At which biaxial strain in the (0001) plane does ScAlGa2O6 (R3) have a mean nearest-neighbour distance of 1.930 Å, within 0.001 Å? Calculations with MACE-MPA-0 in MACE provide the answer. We cannot choose the setting freely, because runs are possible only at -2.25, -1.5, -0.75 and 0 %.

At -1.5 %, the starting point, the result is 1.923 Å.

Our current result is too low. We know from physics that stretching a crystal usually moves its atoms apart. This points to 0 % as the next setting, and the calculation gives 1.938 Å.

From a straight line through the two latest points, the target should lie near -0.80 %. The closest setting available, -0.75 %, yields 1.930 Å.

With this value inside the tolerance, the search is complete after three runs.